## Identifying a candidate with the required Young's modulus among crystals of four elements

Which of 11 crystals of four elements has a Young's modulus of 205 GPa, within 9 GPa? To answer this, candidates are calculated one after another using PET-OMat-S in UPET. The candidates and their volume per atom, as obtained in earlier calculations, are tabulated below.

```json
[
  {"candidate": "Mg2Zn4SeS5 (P3m1)", "volume per atom (Å³)": 21.7},
  {"candidate": "SrTiNi2P2 (R3m)", "volume per atom (Å³)": 17.4},
  {"candidate": "Li2MgSiGe2 (R3m)", "volume per atom (Å³)": 19.2},
  {"candidate": "Cd3CoSeS3 (Amm2)", "volume per atom (Å³)": 24.8},
  {"candidate": "ZrHf6C4N3 (R3m)", "volume per atom (Å³)": 12.2},
  {"candidate": "Ni4CuAgSn2 (P4/mmm)", "volume per atom (Å³)": 14.0},
  {"candidate": "Sc2AlIn2N5 (R3m)", "volume per atom (Å³)": 11.5},
  {"candidate": "ZrTa5NiGe2 (Amm2)", "volume per atom (Å³)": 17.2},
  {"candidate": "Al2NiAgSn2 (P-6m2)", "volume per atom (Å³)": 19.8},
  {"candidate": "Na2CaIN (P4/mmm)", "volume per atom (Å³)": 23.4},
  {"candidate": "GaAgHg2S4 (I-42m)", "volume per atom (Å³)": 24.5}
]
```

Among crystals of four elements, a larger volume per atom has mostly gone with a lower Young's modulus in earlier results. This trend is used to choose which candidate to try. Starting with Al2NiAgSn2 gives a Young's modulus of 27 GPa. With the value below the target, a candidate with a smaller volume per atom is needed, and ZrHf6C4N3 (12.2 Å³) gives 396 GPa. A straight line through the two most recent results gives an estimated volume per atom of 16.1 Å³ for the target. ZrTa5NiGe2, whose volume per atom of 17.2 Å³ is the nearest available, gives 206 GPa. This crystal is therefore the one being looked for.